### Finding a crystal with a chosen Young's modulus among crystals of space group Im-3m

Out of 12 crystals of space group Im-3m, I looked for one with a Young's modulus of 94 GPa, within 8 GPa. Each candidate was calculated in turn using PBE in the unnamed code.

Values of the volume per atom from earlier calculations are available for all the candidates and are listed in the table.

| candidate | volume per atom (Å³) |
|---|---|
| Li4Mg3Bi | 20.48 |
| Ta4Co7Ge6 | 13.58 |
| Al4Co3Ru | 12.16 |
| Y3ScRh4 | 19.40 |
| InMo7 | 16.32 |
| La4Mg3Zn | 29.95 |
| Y3ScHg4 | 24.97 |
| Al3FeCo4 | 11.57 |
| AlRu4Ge3 | 13.78 |
| In7Mo | 24.30 |
| AlFe3Co4 | 11.58 |
| AlGa3Co4 | 11.86 |

Earlier results for crystals of space group Im-3m show that those with a larger volume per atom mostly have a lower Young's modulus, and this was used to guide the choice of candidates. I began with AlRu4Ge3, which gives 209 GPa. Since the result is too high, I moved to Li4Mg3Bi, whose volume per atom is larger at 20.48 Å³, and this gives 46 GPa. A linear estimate based on the last two results suggests a volume per atom of about 18.51 Å³. Of the remaining crystals, Y3ScRh4 (19.40 Å³) lies nearest to this, and its result is 93 GPa. The result is within the tolerance of the target, which means this is the crystal being looked for. The search took three runs.